The search determines the biaxial strain in the (001) plane at which the mean nearest-neighbour distance of WO3 (Pbcn) reaches 1.7801 Å to within 0.0005 Å, using HSE06 calculations in the unnamed plane-wave code. The runs are restricted to -3, -2, -1 and 0 %.

At -3 % the result is 1.7832 Å. Since the result at the extreme setting was already too high, the search continues on the one remaining side with -2 %, which gives 1.7800 Å. This is within the tolerance of the target, and the search ends.